A target band gap of 3.386 eV for Mg2OsH6 (Fm-3m), within 0.004 eV, is approached by varying the biaxial strain in the (111) plane, with each run computed using revPBE in ABINIT. The crystal structures were not relaxed in these calculations but taken from a prior relaxation with PBEsol. No settings other than -1.5, 0, +1.5 and +3 % were available for the calculations.

The search is started at 0 %, where 3.378 eV is obtained.

This falls short of the target, and with only one run available the direction of change is unknown. A run at -1.5 % gives 3.387 eV.

The result falls within the tolerance, and the search was terminated at this point.